Target: a density of 6.44 g/cm³ for Ba2LaRuO6 (P-1), within 0.01 g/cm³. The biaxial strain in the (100) plane is varied. Runs use r2SCAN in the unnamed plane-wave code. Runs are available only at -0.5, 0, +0.5 and +1 %.

The first run is at 0 %. It gives 6.46 g/cm³.

The value is too high, and stretching a crystal usually lowers its density. So +0.5 % comes next. It gives 6.43 g/cm³. This meets the target of 6.44 g/cm³. No further runs.